## Finding the right biaxial strain in its plane for the film height of GaTe (single layer)

The question was at which biaxial strain in its plane the film height of GaTe (single layer) reaches 4.910 Å, to within 0.007 Å. I've tried to answer it with r2SCAN calculations in VASP. I should mention that I'm limited to -2, -1, 0, +1 and +2 %, and runs at any other setting aren't possible.

Starting at 0 %, I obtained 4.948 Å.

That is above the target. To see which way the value moves, a second run was needed, and at +2 % it gave 4.880 Å.

Drawing a straight line through the last two results gives about +1.1 % for the target. The closest setting I could use was +1 %, and there the result was 4.914 Å.

This meets the target of 4.910 Å. The answer is therefore +1 %, with 4.914 Å, found in three runs.